Which of these 12 crystals that contain zinc reaches a formation energy of -2.21 eV/atom, within 0.09 eV/atom? Candidates are calculated singly with PBE+U in VASP. The mean atomic mass of each candidate is already known:

| candidate | structure | mean atomic mass (u) |
|---|---|---|
| CaZn3Cr4O12 | Im-3 | 32 |
| Zn2Fe2Ir2O9 | P-3c1 | 51 |
| MnZn2O3 | Immm | 39 |
| EuZn3Al7 | R-3c | 49 |
| Mn2ZnCr2O8 | Cmce | 31 |
| Eu3Zn3Sb4 | I-43d | 114 |
| K2ZnCoF6 | P4/mmm | 32 |
| GdZn10Cd | Imma | 77 |
| Mn2ZnCu3F12 | Cmmm | 33 |
| Li3V3ZnO8 | C2/m | 24 |
| DyZn3Cr4O12 | Im-3 | 38 |
| Gd3ZnAlS7 | P6_3 | 66 |

Earlier results for crystals that contain zinc show that a higher mean atomic mass mostly goes with a higher formation energy. This guides the choice. Calculating CaZn3Cr4O12 first yields a formation energy of -2.04 eV/atom. Since the value is too high, Li3V3ZnO8 follows, its mean atomic mass being lower at 24 u. It yields -2.30 eV/atom. This is the crystal sought, found after two runs.